# Biaxial strain in the (0001) plane as a control parameter for the density of ZrRuSi (P-62m)

The biaxial strain in the (0001) plane at which the density of ZrRuSi (P-62m) reaches 7.814 g/cm³, within 0.010 g/cm³, was determined from PBE calculations performed with the unnamed plane-wave code. The available settings are restricted to -3, -2, -1 and 0 %.

At −2 %, a value of 7.755 g/cm³ was obtained. The value obtained so far was too low. Since stretching a crystal usually lowers its density, the search moved to −3 %, which gave 7.816 g/cm³. The deviation from the target of 7.814 g/cm³ is smaller than the tolerance, and the search was stopped at this point. Exactly 7.814 g/cm³ would be reached at approximately −2.97 %, as estimated by interpolation between the runs.